How the pressure sets the mean nearest-neighbour distance of Al3Ga4As6P (R3m)

Using tblite 0.8.0 with GFN1-xTB, we search for the pressure at which the mean nearest-neighbour distance of Al3Ga4As6P (R3m) comes to 2.40 Å within 0.01 Å. The choice is restricted to the settings 0, 1.5, 3 and 6 GPa, since runs are possible at these values only.

The search begins at 0 GPa, with a result of 2.44 Å.

So far the value is too high. Since pressure usually brings the atoms closer together, the next run moves to the side that this points to, with 3 GPa, and gives 2.40 Å. That is within the tolerance, so the search stops here.